Finding the biaxial strain in the (001) plane that gives La2Si2O7 (P2_1/m) a chosen effective hole mass

In this search, the setting that changes is the biaxial strain in the (001) plane, and the goal is an effective hole mass of 1.95 mₑ for La2Si2O7 (P2_1/m), within 0.01 mₑ. All runs use r2SCAN in the unnamed plane-wave code. The calculations can only be carried out at a fixed set of settings, namely 0, +0.5, +1 and +1.5 %.

At +0.5 %, the starting point, the result is 1.91 mₑ. That is too low, and a single run does not show which way to move, so a second run is made at 0 %. It gives 1.88 mₑ. Drawing a straight line through the two most recent results points to about +1.17 %. We take the closest setting, +1 %, and get 1.95 mₑ. This is close enough to the target of 1.95 mₑ, so the search stops after three runs.